The aim is to find the share of Cd replaced by Zn at which Cd2SnO4 (Pbam) has a formation energy of −1.559 eV/atom, to within 0.008 eV/atom. Calculations use PBEsol in the unnamed plane-wave code. The setting can take the values 0, 25, 50, 75 and 100 %, and runs at intermediate settings are not possible.

We start at 75 % and obtain −1.475 eV/atom.
This is too high, and one run does not show which way to go. A second run at 50 % gives −1.426 eV/atom.
Wrong direction: the next run goes to 100 %, on the opposite side, and yields −1.554 eV/atom.
This meets the target: at 100 % the value is −1.554 eV/atom, after three runs.